### Finding the strain along [0001] under uniaxial stress that gives Pt2Si (P-62m) a chosen density

Which strain along [0001] under uniaxial stress gives Pt2Si (P-62m) a density of 15.473 g/cm³, within 0.007 g/cm³? To find out, we calculate the density with PBE in CP2K 2026.2 at several settings. The choice is restricted to 0, +1.2, +2.4 and +3.6 %, since these are the only settings at which a run can be made.

Starting at 0 %, we find 15.567 g/cm³.

So far the value is too high. Physics gives a clear hint here: stretching a crystal usually lowers its density. Following that hint, we move to +2.4 % and obtain 15.472 g/cm³.

This result lies within the tolerance, which completes the search.